# The mean nearest-neighbour distance of LiCuBr2 (P-4m2) as a function of biaxial strain in the (001) plane

The study seeks the biaxial strain in the (001) plane at which LiCuBr2 (P-4m2) has a mean nearest-neighbour distance of 2.4990 Å, within 0.0007 Å. We run r2SCAN+D3(BJ) in GPAW to find it. Runs are available at -1.5, -0.75, 0, +0.75 and +1.5 % and at no other setting.

Our first run uses 0 % and returns 2.4918 Å.

It is known that stretching a crystal usually moves its atoms apart. As the present result is too low, the search continues with +1.5 % and finds 2.4987 Å. That meets the target of 2.4990 Å within the tolerance, and the search stops after two runs.